**Searching gallium vacancies for a target defect formation energy**

Using the unnamed code with PBE+D3(BJ), we calculate the defect formation energy of 11 gallium vacancies, one at a time, looking for a value of 2.8 eV within 0.1 eV.

Earlier calculations have already provided the outward shift of the neighbours for all the candidates, which are listed here.

| candidate | crystal structure | defect | mean outward shift of neighbours (Å) |
|---|---|---|---|
| VGaTe4 | P2/m | Ga vacancy, cell of 23 atoms | -0.13 |
| Ga3InTeSe3 | P3m1 | Ga vacancy (next to 1 Ga and 3 Se), −0.75% biaxial strain in the (0001) plane, cell of 31 atoms | -0.64 |
| Ga3InSe4 | P2_1/m | Ga vacancy (site 2 of 3), cell of 31 atoms | -0.45 |
| GaIn3Se4 | P3m1 | Ga vacancy, cell of 31 atoms | -0.52 |
| Ga3InS4 | P3m1 | Ga vacancy (site 1 of 3), cell of 31 atoms | 0.02 |
| GaS | R-3m | Ga vacancy, +2.4% biaxial strain in the (0001) plane, cell of 51 atoms | -0.60 |
| Ga3InSe3S | P3m1 | Ga vacancy (next to 1 Ga and 3 S), +2% biaxial strain in the (0001) plane, cell of 31 atoms | 0.20 |
| Ga8Se5S3 | P3m1 | Ga vacancy (site 1 of 8), cell of 47 atoms | 0.01 |
| GaIn3Se3S | P3m1 | Ga vacancy, cell of 31 atoms | -0.53 |
| GaIn3Te2Se2 | P3m1 | Ga vacancy, cell of 31 atoms | -0.56 |
| GaSe | P-6m2 | Ga vacancy (site 2 of 2), cell of 31 atoms | -0.59 |

Among gallium vacancies, a larger outward shift of the neighbours has mostly gone with a higher defect formation energy in earlier results. This helps us decide which candidate to try.

The search begins with the Ga vacancy in GaIn3Se3S, for which the result is 2.3 eV.

The result is below the target, so we move to a crystal with a larger outward shift of the neighbours. We choose the Ga vacancy in Ga3InSe4 (-0.45 Å), which gives 2.8 eV.

That is within the tolerance, so the search ends here after two runs.